## Looking through crystals that contain titanium for a given static permittivity

Let's find which of 9 crystals that contain titanium reaches a static permittivity of 58, within 10. The static permittivity of each candidate comes from r2SCAN+D3(BJ) in the unnamed plane-wave code, one at a time.

We can start from what earlier calculations tell us, namely the minimum direct gap of each candidate:

<table>
<tr><th>candidate</th><th>minimum direct gap (eV)</th></tr>
<tr><td>TiO2 (P4_2/mnm)</td><td>2.23</td></tr>
<tr><td>TiO2 (I4_1/amd)</td><td>2.88</td></tr>
<tr><td>CdTiO3 (R3c)</td><td>3.05</td></tr>
<tr><td>TiO2 (rutile)</td><td>2.23</td></tr>
<tr><td>TiZnF6 (R-3)</td><td>4.62</td></tr>
<tr><td>TiO2 (P6_222)</td><td>4.03</td></tr>
<tr><td>MgTiO3 (R3c)</td><td>4.07</td></tr>
<tr><td>La2MgTiO6 (R-3)</td><td>3.79</td></tr>
<tr><td>CaTiO3 (R3c)</td><td>3.27</td></tr>
</table>

Earlier results for crystals that contain titanium show that those with a larger minimum direct gap mostly have a lower static permittivity. That gives us a way to choose the next candidate.

First we calculate TiO2 (P4_2/mnm). The result is 317. The value is above the target, so we move to TiO2 (P6_222), with its larger minimum direct gap of 4.03 eV. It gives 8. Using a straight line through the two latest results, we'd want a minimum direct gap of about 3.74 eV. Among those left, La2MgTiO6 is nearest at 3.79 eV, and its result is 41. The result is below the target, so we pick a crystal with a smaller minimum direct gap, namely CaTiO3 at 3.27 eV, and get 60. So this crystal is the match, and the search ends after four runs.